Among 12 crystals that contain gallium, a crystal with an elastic constant C12 of 49.02 GPa, within 4.00 GPa, was sought. The elastic constant C12 was calculated for one candidate at a time with PBEsol in VASP 6.6.1.

Values of the volume per atom from earlier calculations are collected below for all candidates.

| candidate | structure | volume per atom (Å³) |
|---|---|---|
| GaAlAs2 | P3m1 | 22.8 |
| YGaO3 | P3m1 | 12.4 |
| GaCdAsSe | R3m | 25.2 |
| LaGaRu | P4/nmm | 22.1 |
| GaAgO2 | P6_3/mmc | 11.9 |
| GaPd | P2_13 | 14.5 |
| Al4GaSb5 | R3m | 29.2 |
| GaBi | zinc blende | 31.7 |
| ZrGaCo2 | Heusler | 13.4 |
| GaAlN2 | P3m1 | 10.9 |
| AlGa2PN2 | P3m1 | 13.7 |
| Cr3Ga | Pm-3n | 11.7 |

The choice of candidates relied on earlier results for crystals that contain gallium, in which the elastic constant C12 is mostly lower where the volume per atom is larger. Starting with YGaO3, the elastic constant C12 comes out as 123.23 GPa. The result is too high. The next candidate, GaCdAsSe, has a larger volume per atom (25.2 Å³) and gives 38.07 GPa. The linear estimate from the last two results is a volume per atom of about 23.6 Å³. The closest remaining candidate is GaAlAs2, with 22.8 Å³, and it yields 47.74 GPa. This crystal is the one sought, and the search ends after three runs.